### Selecting a crystal from crystals of space group I4mm by its minimum direct gap

To find the crystal among 8 crystals of space group I4mm whose minimum direct gap is 4.16 eV, within 0.07 eV, the candidates were calculated one by one with GPAW at the HSE06@PBE level. Before these calculations, the structures of the crystals had been relaxed with a different method, PBEsol.

For each candidate, the mean atomic mass is already known, as shown in the table below.

| candidate | mean atomic mass (u) |
|---|---|
| Pb3TeSeS | 143.37 |
| LaLuMgSe4 | 93.44 |
| LaAlPbO4 | 62.44 |
| ZrMoO5 | 38.17 |
| WPbO5 | 67.29 |
| LaLuMgO4 | 57.45 |
| WGeO5 | 48.07 |
| SrLi2TaNbO7 | 40.61 |

Since earlier results for crystals of space group I4mm show that a higher mean atomic mass generally comes with a smaller minimum direct gap, this was used as a guide in the search. Starting with LaLuMgSe4, the minimum direct gap comes out as 2.42 eV. Because the last result is too low, WGeO5 was taken next, as its mean atomic mass of 48.07 u is lower, and the calculation gives 4.14 eV. Since this result lies within the tolerance, this crystal is the one being looked for, and the search was complete after two runs.